We sought, among 12 crystals of space group R3, a crystal with a longitudinal speed of sound of 5.8 km/s, within 0.1 km/s. The longitudinal speed of sound was calculated for one candidate at a time with PBE in the unnamed code.

The table below lists the candidates together with their mean atomic mass, which is known in advance.

| candidate | mean atomic mass (u) |
|---|---|
| Li2TaSbO6 | 41.26 |
| Al3GaSe6 | 62.45 |
| Y2ScAlO6 | 34.57 |
| NiSbO3 | 45.69 |
| Mg2ZrSiO6 | 26.39 |
| Ti2CdGeO6 | 37.68 |
| LuSc2AlO6 | 38.79 |
| Cd2GeSnO6 | 51.22 |
| Al3GaO6 | 24.67 |
| LaSc2GaO6 | 39.45 |
| Al3GaS6 | 34.30 |
| LuAl3O6 | 35.19 |

Among crystals of space group R3, a higher mean atomic mass has in earlier results mostly gone with a lower longitudinal speed of sound. The selection of candidates was guided accordingly. We began with Al3GaSe6, obtaining a longitudinal speed of sound of 4.9 km/s. Since the result is too low, a candidate with a lower mean atomic mass was selected, namely Cd2GeSnO6 (51.22 u), which gives 5.9 km/s. The search thus ends with this crystal, whose value agrees with the target of 5.8 km/s within the tolerance.